### Finding a wanted formation energy among crystals that contain titanium

Which of 16 crystals that contain titanium has a formation energy of -3.6489 eV/atom, within 0.1000 eV/atom? Each candidate is calculated in turn. The calculations use r2SCAN in VASP.

Earlier calculations supply the volume per atom. The table gives it for every candidate.

| candidate | volume per atom (Å³) |
|---|---|
| Hf3TiO8 (P2/m) | 11.907 |
| TiAlN2 (P4/nmm) | 8.938 |
| Hf3Ti2MoN6 (C2/m) | 10.695 |
| TiNiSi4 (P4/mmm) | 14.551 |
| Ti2TaRu4Mo (P4/mmm) | 14.920 |
| Ba2HfTiO6 (P4mm) | 13.721 |
| ZrHfTi2O8 (C2/m) | 11.537 |
| Ti3Pt (Pm-3n) | 15.862 |
| HfTi4N5 (Immm) | 9.991 |
| Ti2NbVSi8 (C222) | 13.749 |
| TiTaCoRu (P4mm) | 14.592 |
| TiWSi2O8 (Imm2) | 9.328 |
| Ti4MoC2N3 (R3m) | 9.863 |
| LaTiNO2 (Pmma) | 12.313 |
| Sc7Ti (P-6m2) | 23.788 |
| TiClF3 (cubic perovskite) | 12.498 |

Earlier results for crystals that contain titanium show a trend. Those with a larger volume per atom mostly have a higher formation energy. This guides the choice. The rule applies only to crystals that contain titanium.

Sc7Ti is calculated first. Its formation energy is 0.0473 eV/atom. The result is too high. Next comes Ba2HfTiO6, with a smaller volume per atom of 13.721 Å³. Its value is -3.6024 eV/atom. This is the crystal sought. The search is complete.